### Which crystal fits? A target electron affinity among films that contain magnesium

There are 9 films that contain magnesium to choose from. We look for one with an electron affinity of 2.64 eV, within 0.06 eV. The electron affinity is calculated with PBE0@PBE in GPAW, one candidate at a time. Structure relaxation was done separately, with r2SCAN.

Previous calculations provide the band gap for all candidates. They are listed in the following table.

```
candidate         crystal structure    film  band gap (eV)
Mg3SnPb2Se6(010)               C2/m  12.4 Å          2.008
MgGeO2(001)                    Pnma   5.0 Å          4.753
Mg5Te3Se2(100)                 C2/m   9.2 Å          3.018
MgSb2O6(100)               P4_2/mnm   4.7 Å          4.215
BaMgC2O6(11-20)                R-3m  10.1 Å          6.724
Mg3Se2S(11-20)                 P3m1   4.1 Å          4.497
MgTe(11-20)                wurtzite   9.1 Å          4.164
MgCdSeS(11-20)                 P3m1   6.2 Å          3.883
MgO(001)                  rock salt   6.3 Å          5.768
```

We know something about films that contain magnesium from earlier results. When their band gap rises, their electron affinity mostly falls. So a candidate with a larger band gap likely has a smaller electron affinity.

We begin with MgSb2O6(100), which gives 5.55 eV. The result is above the target. The next candidate should have a larger band gap. We take BaMgC2O6(11-20), whose band gap is 6.724 eV. It gives 1.61 eV. The last two results give a linear estimate. The target should lie at a band gap of about 6.068 eV. Among those left, MgO(001) is closest at 5.768 eV. It yields 1.12 eV. The value for MgO(001) is further from the target than before. The band gap alone does not decide the outcome. We keep searching. We are below the target. Next is Mg3Se2S(11-20), with a smaller band gap of 4.497 eV. Its result is 2.65 eV. The value agrees with 2.64 eV within the tolerance. So this crystal is the one we wanted.